Screening crystals of the NiAs type for a target density of states near the Fermi level

We have 11 crystals of the NiAs type and want the one with a density of states near the Fermi level of 0.629 states/eV per atom, allowing 0.020 states/eV per atom. The density of states near the Fermi level is calculated with LDA in the unnamed code for one candidate at a time. For each candidate, the mean nearest-neighbour distance is known from earlier calculations, as shown in the table.

| candidate | mean nearest-neighbour distance (Å) |
|---|---|
| NbS | 2.4863 |
| GaBi | 2.9292 |
| NiAs | 2.3963 |
| CoAs | 2.3546 |
| NbSe | 2.6024 |
| NbTe | 2.7719 |
| PdGe | 2.5365 |
| TaC | 2.2488 |
| BaGe | 3.3441 |
| NbN | 2.2074 |
| SiGe | 2.5840 |

We pick candidates with one trend in mind. In earlier results for crystals of the NiAs type, a larger mean nearest-neighbour distance mostly came with a higher density of states near the Fermi level.

Starting with BaGe, we get a density of states near the Fermi level of 0.969 states/eV per atom. That is too high, so the next candidate should have a smaller mean nearest-neighbour distance: NbTe, with 2.7719 Å. It gives 0.739 states/eV per atom. A straight line through the last two results puts the target at a mean nearest-neighbour distance of about 2.4982 Å. Of the remaining candidates, NbS (2.4863 Å) comes nearest, and it gives 0.639 states/eV per atom. The result is within the tolerance, and this crystal is the one the search was after.